Calculations with PBEsol (CP2K) are used to find the pressure that brings the volume per atom of TaVN2 (P-6m2) to 9.410 Å³, within 0.020 Å³. Calculations are available only at the following settings: 0, 3, 6 and 12 GPa.

Starting at 0 GPa, the calculation returns 9.568 Å³. The result so far is too high. Given that pressure lowers the volume per atom, 6 GPa is chosen next and yields 9.412 Å³. This lies within the tolerance, and the search ends.